Search over strain along [110] under uniaxial stress for WMoSi2Ge2 (P4mm). Goal: volume per atom = 14.441 Å³ within 0.008 Å³. Runs: PET-OMat-S, UPET 0.3.1. Runs are available only at -0.5, 0, +0.5 and +1 %.

Start at 0 %. Result: 14.490 Å³. Because stretching a crystal usually gives it more volume, a value that is too high calls for a step toward −0.5 %. Run at −0.5 %: 14.439 Å³. The result is close enough to 14.441 Å³. Search ends.